## Which biaxial strain in the (100) plane brings Na2NiH4Se2O10 (P-1) to the desired density

The task was to determine the biaxial strain in the (100) plane that brings the density of Na2NiH4Se2O10 (P-1) to 3.257 g/cm³ within 0.007 g/cm³. I used MACE-MPA-0 in MACE for this. Please keep in mind that the runs are restricted to -2, -1, 0, +1 and +2 %.

At -2 %, the first calculation gave 3.368 g/cm³. It is known that stretching a crystal usually lowers its density. As the value was too high, the next run used -1 %, and the result was 3.333 g/cm³. A linear estimate from the last two runs places the target at about +1.2 %. I ran the nearest available setting, +1 %, and obtained 3.261 g/cm³. At +1 % the value of 3.261 g/cm³ meets the target of 3.257 g/cm³, and the search was complete after three runs.